The volume per atom of Al5Ga3Sb4As4 (Cm) is to be brought to 27.6 Å³, within 0.1 Å³, by choosing the share of Ga replaced by In. HISS+SOC calculations in the unnamed plane-wave code are used. Runs can be made at 0, 33.3, 66.7 and 100 % only.

The first run is made at 100 %. The result is 28.3 Å³.

A result that is too high at an extreme setting leaves settings on one side only. The search therefore continued with 66.7 %. This run gave 27.6 Å³. This is within the tolerance, and the search ended.